# Matching the strain normal to the plane of MgZn4O5 (I-4) to a goal through the biaxial strain in the (001) plane

At what biaxial strain in the (001) plane does the strain normal to the plane of MgZn4O5 (I-4) come to -3.5 %, within 0.3 %? Calculations with rigid-ion Morse in LAMMPS answer this. The available settings are limited to -2, -1, +1 and +2 %.

We start at -1 % and get 1.6 %.

Our current value is too high, and a crystal that is stretched in a plane usually gets thinner across it. The search therefore moves to +2 %, which gives -3.5 %.

That is within the tolerance, so the search ends here.